**Finding a crystal with a target band gap among crystals of space group R3m**

This search asks which of 9 crystals of space group R3m reaches a band gap of 2.20 eV, with a tolerance of 0.08 eV. The calculations use WC in GPAW and treat the candidates one by one. It is important to know that the atomic positions and cell shapes came from an earlier relaxation with HSE06. Before calculating anything, we collect the known mean atomic mass of every candidate in a table.

| candidate | mean atomic mass (u) |
|---|---|
| SnPbTe2 | 145.3 |
| BaTiO3 | 46.6 |
| SnPbSe2 | 121.0 |
| GeTe | 100.1 |
| K2TaNbO6 | 44.8 |
| Ge3PbTe4 | 116.9 |
| ZnGaAsS | 60.5 |
| GePb3Te4 | 150.6 |
| KNbO3 | 36.0 |

For crystals of space group R3m, earlier results suggest that a higher mean atomic mass usually goes together with a smaller band gap. This gives us a useful hint about which candidate to try next.

1. A first calculation for ZnGaAsS gives 0.79 eV.
2. Since the result is too low, the next candidate should have a lower mean atomic mass. KNbO3, at 36.0 u, gives 2.42 eV.
3. A linear estimate from the last two results gives a mean atomic mass of about 39.3 u. The closest remaining candidate is K2TaNbO6, at 44.8 u. The result is 2.19 eV.

So this is the crystal we were looking for, with a result close enough to 2.20 eV. The search took three runs.